To find which of 14 crystals that contain zinc has a Young's modulus of 52.6 GPa within 5.0 GPa, I calculated the candidates one by one with SevenNet-0 in SevenNet 0.13.0.

The formation energy of each candidate is known from earlier calculations and is listed below.

```
candidate,formation energy (eV/atom)
ZnO (zinc blende),-1.46
Mg4ZnCdO6 (P-3m1),-2.19
ZnCdO2 (R-3m),-1.16
MgZnO2 (Cmmm),-2.04
Na2ZnGeO4 (C222_1),-1.75
Mg2Zn3O5 (Imm2),-1.94
Zn3CdHgS5 (R3m),-0.61
Zn4CuRu (P6/mmm),-0.09
Zn4AlInO7 (P6_3/mmc),-1.80
MgZnSiGeO6 (R3),-2.15
Zn2CuO3 (P3m1),-1.11
CaZn2CdO4 (Pm),-1.70
Mg2Zn3Cd2O7 (R3m),-1.64
Sc2ZnN2F2 (F-43m),-1.95
```

I picked the next candidate using a trend seen in earlier results for crystals that contain zinc, where those with a higher formation energy mostly have a lower Young's modulus.

For the first candidate, Zn4AlInO7, the calculation gives 126.5 GPa.

The value is above the target. Moving to a higher formation energy, I calculated Zn3CdHgS5, whose formation energy is −0.61 eV/atom, and found 55.7 GPa.

The search therefore ends here, with this crystal as the one sought.